### The strain along [010] under uniaxial stress at which Mg3Zn2CdO6 (Cm) reaches a desired uniaxial stress

This search asks which strain along [010] under uniaxial stress gives Mg3Zn2CdO6 (Cm) a uniaxial stress of -2.4 GPa, to within 0.4 GPa. Each step is a MACE-MPA-0 calculation in MACE. We can compute the crystal only at -3, -1.5, +1.5 and +3 %.

At -3 %, the calculation returns -3.6 GPa.

The current value is too low. It is known that more stretching needs more tensile stress, so the search shifts to -1.5 % and finds -1.7 GPa.

The target of -2.4 GPa lies between the results for -3 % and -1.5 %, two neighbouring settings, yet neither result falls within the tolerance. The closer one is -1.5 %, with -1.7 GPa. A straight line between the two results reaches the target at about -2.1 %.